The aim is to identify, among 16 crystals of space group P4/mmm, one whose Debye temperature equals 404.91 K within 10.00 K. Each candidate is calculated separately in SevenNet using SevenNet-l3i5.

Previous calculations give the following values of the mean nearest-neighbour distance for the candidates.

```
candidate   mean nearest-neighbour distance (Å)
TiVCN                                    2.0900
Ba2TiRuO6                                2.1820
Ca2ZnCdS4                                2.7742
Mg2ZnCdO4                                2.2263
KLaZr2O6                                 2.2504
KLaSn2O6                                 2.2082
TaNbC2                                   2.2461
Ti2AlRu                                  2.6863
BaSr2Hf3O9                               2.2440
Ca3HgO4                                  2.4065
NiPtRu2                                  2.6614
Ca6SiSnO2                                2.5865
HfMoCN                                   2.2024
Co2NiPt                                  2.5315
BaSn2PbO6                                2.2451
Y2ZnPt                                   3.0557
```

The search is guided by earlier results for crystals of space group P4/mmm: in these, a larger mean nearest-neighbour distance is mostly accompanied by a lower Debye temperature. The first candidate is HfMoCN, whose Debye temperature comes out as 463.64 K. Too high, so KLaZr2O6 is tried next, with a larger mean nearest-neighbour distance of 2.2504 Å. Its result is 524.47 K. For KLaZr2O6 the value moved in the wrong direction. This indicates that the mean nearest-neighbour distance does not fully determine the result, and the search goes on. With the value too high, Co2NiPt is chosen next for its larger mean nearest-neighbour distance of 2.5315 Å. The calculation returns 398.49 K. This crystal therefore meets the target of 404.91 K within the tolerance and is the one sought.